## Searching crystals that contain calcium for a chosen band gap

Using ABINIT with LDA, the band gap is calculated for one candidate at a time, to find which of 11 crystals that contain calcium has a value of 2.654 eV, within 0.100 eV. A separate method, r2SCAN, was used to relax the crystal structures before these calculations were made.

Before the search starts, the mean atomic mass of each candidate is known. The values are given below.

```
candidate          structure  mean atomic mass (u)
CaSiAsP           I2_12_12_1                  43.5
CaNbVO6                   Cm                  31.1
Ca4P2O                I4/mmm                  34.0
Ca5Se4S                 Immm                  54.8
CaWO3       cubic perovskite                  54.4
CaTi2PbO6               P4mm                  43.9
Ca4As2O               I4/mmm                  46.6
CaWSe4                I4_1/a                  90.0
CaSnO3                   R-3                  41.4
Ca2AuP               Heusler                  77.0
CaMgSnPBr3              Pmmm                  64.8
```

Among crystals that contain calcium, the band gap has mostly been found to decrease as the mean atomic mass becomes higher in earlier results, so this helped decide which candidate to try next. The first candidate is Ca4P2O, and its band gap comes out as 1.137 eV. Since the result is below the target, a crystal with a lower mean atomic mass is chosen next. This is CaNbVO6, whose mean atomic mass is 31.1 u, and it gives 2.591 eV. Since this lies within the tolerance, this crystal is the one being searched for.